Runs with PBEsol in VASP are used to find the strain along [11-20] under uniaxial stress that brings the volume per atom of Ta5NbN6 (P-6) to 11.27 Å³, within 0.01 Å³. The choice is limited to -2.4, -1.2, 0, +1.2 and +2.4 %, since runs are possible only there.

The search starts at +1.2 %, which gives 11.31 Å³.

0 % comes next and gives 11.24 Å³. It was chosen because the value so far is too high and stretching a crystal usually gives it more volume.

The search ends without a match. Settings 0 % and +1.2 % are neighbours whose results enclose 11.27 Å³, yet both miss the tolerance. The best available is 0 % (11.24 Å³), and interpolating between the two gives about +0.5 %.